The question here is which of 10 crystals that contain molybdenum has a minimum direct gap of 1.87 eV, to within 0.02 eV. I calculated the minimum direct gap of the candidates one after another with r2SCAN, using GPAW. For the geometries, I used structures relaxed beforehand with a different method, PBE+D3(BJ).

The table below gives the known mean atomic mass of every candidate.

\begin{tabular}{lrr}
\hline
candidate & structure & mean atomic mass (u) \\
\hline
Mo2TeSe2S & P3m1 & 85 \\
W2Mo2Se3S5 & Cm & 80 \\
Mo2Se3S & P3m1 & 77 \\
MoSnS4 & P-6m2 & 57 \\
MoSeS & R3m & 69 \\
W3MoTe2Se6 & Pmm2 & 115 \\
Mo2Te2SeS & P3m1 & 93 \\
WMoSeS3 & Cm & 76 \\
MoS2 & R3m & 53 \\
WMoSe2S2 & P3m1 & 84 \\
\hline
\end{tabular}

The choice of candidates was guided by earlier results for crystals that contain molybdenum, in which a higher mean atomic mass was mostly accompanied by a smaller minimum direct gap.

I started the search with MoSnS4, whose minimum direct gap came out as 1.23 eV.

This is too low, so I turned to a crystal with a lower mean atomic mass: MoS2, whose mean atomic mass is 53 u. It gave 1.87 eV.

This agrees with 1.87 eV within the tolerance, so no further candidates needed to be examined.